Among 11 films with (001) faces that contain tellurium, I looked for one with an electron affinity of 4.748 eV (within 0.040 eV), calculating the candidates one after another with PBEsol in the unnamed plane-wave code. The candidates and their mean nearest-neighbour distances, as obtained in earlier calculations, are as follows:

```
candidate,crystal structure,film,mean nearest-neighbour distance (Å)
Sr5TeSe4(001),I4/m,6.3 Å,3.0626
Rh4SbAs3Te4(001),–,"12 Å, Sb at the surface",2.4936
Te11Se(001),C2,5.9 Å,2.9274
RhAsTe(001),P2_13,15.4 Å,2.4877
Rh4BiAs3Te4(001),–,"12 Å, Bi at the surface",2.4998
FeSbTe(001),P2_1/c,17.6 Å,2.4724
GeTe(001),P4/nmm,17.7 Å,2.8032
PbTe(001),–,"10 Å, Pb at the surface",3.1318
Rh4As3PTe4(001),–,"12 Å, P at the surface",2.4493
Sn2PbTe3(001),–,"10 Å, Sn at the surface",3.0859
Pb2TeSe(001),C2/m,21.8 Å,3.0258
```

In earlier results for films with (001) faces that contain tellurium, those with a larger mean nearest-neighbour distance have mostly had a smaller electron affinity, and this guides the choice here. The first candidate is Sn2PbTe3(001), and its electron affinity comes out at 4.003 eV. The value falls short, so the next choice is GeTe(001), whose mean nearest-neighbour distance of 2.8032 Å is smaller. Its result is 4.151 eV. Being too low, this calls for a candidate with a mean nearest-neighbour distance that is smaller. Rh4BiAs3Te4(001), at 2.4998 Å, gives 4.412 eV. That is too low, so the next candidate should have a mean nearest-neighbour distance that is smaller: Rh4As3PTe4(001), with 2.4493 Å. It gives 4.758 eV. This crystal fits the requirement, so no further candidates need to be checked.